### Matching a wanted shear modulus within crystals of space group I-42d that contain nitrogen

Candidates: 13 crystals of space group I-42d that contain nitrogen. Target shear modulus: 87 GPa, within 3 GPa. Method: PET-OMAD-S in UPET 0.3.1, one candidate at a time. Earlier calculations give the volume per atom of each candidate:

```
candidate  volume per atom (Å³)
ScInN2                    14.83
CuPN2                      9.45
NaPN2                     10.83
MgGeN2                    11.78
LiPN2                      9.34
InBN2                      9.55
GaInN2                    13.30
InAlN2                    12.74
CuAsN2                    11.17
CdCN2                     16.56
CuSbN2                    13.14
GaAlN2                    10.93
TiAlN2                    11.24
```

Earlier results cover crystals of space group I-42d that contain nitrogen. In these, the shear modulus is mostly lower where the volume per atom is larger. The search uses this as a guide.

The first candidate is TiAlN2. Its shear modulus comes out at 77 GPa. Too low. NaPN2, with a smaller volume per atom of 10.83 Å³, comes next. It yields 87 GPa. This crystal fits the requirement. No further candidates are needed.